Tuning the mean nearest-neighbour distance of Ta2C (CdI2 type) by pressure

At which pressure does the mean nearest-neighbour distance of Ta2C (CdI2 type) come to 2.176 Å, within 0.002 Å? We answer this with calculations using PBE in VASP. We restrict the calculations to the settings 0, 5, 10, 15 and 20 GPa, since the setup admits no others.

We begin with a run at 5 GPa. It gives 2.186 Å. The current value is too high. Since pressure usually brings the atoms closer together, the search moves to 15 GPa, which gives 2.167 Å. The last two runs define a line that meets the target at roughly 10.3 GPa. We take the nearest setting, 10 GPa, and get 2.176 Å. This is close enough to the target of 2.176 Å, and the protocol ends after three runs.

Below we list the runs described so far, one row per run, in order of execution.

\begin{tabular}{lr}
\hline
pressure (GPa) & mean nearest-neighbour distance (Å) \\
\hline
5 & 2.186 \\
15 & 2.167 \\
10 & 2.176 \\
\hline
\end{tabular}